Which of 8 films with (10-10) faces that contain silicon has a surface energy of 1.609 J/m², within 0.040 J/m²? The surface energy is calculated for one candidate at a time with r2SCAN in VASP. Earlier calculations give the mean nearest-neighbour distance for each candidate. They are listed below.

```
candidate,crystal structure,film,mean nearest-neighbour distance (Å)
Pd6Si2Ge(10-10),P-62m,5.7 Å,2.391
ZrSiC2(10-10),P6_3mc,5.7 Å,1.899
Mg2Cu3Si(10-10),P6_3/mmc,12.9 Å,2.534
HfSiO4(10-10),P6_3mc,5.1 Å,1.685
GaSiO3(10-10),P-31m,8.1 Å,1.732
NiRuSi(10-10),P-62m,11.5 Å,2.375
SiO2(10-10),R32,4.6 Å,1.602
HfReSi(10-10),P-62m,12.0 Å,2.558
```

Among films with (10-10) faces that contain silicon, those with a larger mean nearest-neighbour distance mostly have a higher surface energy. Earlier results show this. The search uses it.

The search starts with HfReSi(10-10). The result is 3.015 J/m². This is above the target. A candidate with a smaller mean nearest-neighbour distance is needed, and HfSiO4(10-10) (1.685 Å) is chosen. It gives 0.487 J/m². Since this falls short of the target, the search moves to a larger mean nearest-neighbour distance. NiRuSi(10-10) has 2.375 Å and gives 2.165 J/m². The result is above the target, so a crystal with a smaller mean nearest-neighbour distance comes next. This is ZrSiC2(10-10), with 1.899 Å. Its result is 1.433 J/m². After four runs, the search stops here. The wanted crystal should have a mean nearest-neighbour distance from 1.899 Å to 2.375 Å. This follows from the results so far and the search rule. No remaining candidate lies in that window. The closest result was for ZrSiC2(10-10), with 1.433 J/m².